This section looks for one among 9 films that contain oxygen with an ionisation energy of 3.4 eV, within 0.2 eV. Candidates are calculated one at a time with PBE in Quantum ESPRESSO. Earlier calculations give the mean nearest-neighbour distance for every candidate. They are listed below.

```
candidate        crystal structure    film  mean nearest-neighbour distance (Å)
In2O3(010)                    Pbcn   8.4 Å                                2.122
YNbO4(010)                    Imm2   9.9 Å                                1.948
La2TeO2(101)                I4/mmm   3.9 Å                                2.442
Y2O3(0001)                    R-3c  10.0 Å                                2.175
SiO2(100)                   C222_1   8.8 Å                                1.605
Cs6IClO2(11-20)              P-6m2   8.1 Å                                2.988
Mg3Zn2O5(100)                 C2/m  17.5 Å                                2.057
Ag2O(111)                    Pn-3m   8.3 Å                                2.089
Na2PtO2(010)                  Immm   4.6 Å                                2.142
```

Earlier work on films that contain oxygen gives a rule. A larger mean nearest-neighbour distance mostly means a lower ionisation energy. The search follows this rule. The search begins with YNbO4(010), which gives 6.7 eV. Since this is too high, Cs6IClO2(11-20) is chosen next. Its mean nearest-neighbour distance, 2.988 Å, is larger. It gives 2.6 eV. This lies below the target. A crystal with a smaller mean nearest-neighbour distance is tried next: La2TeO2(101), at 2.442 Å. The result is 3.4 eV. The value is close enough to 3.4 eV. This crystal is therefore the answer.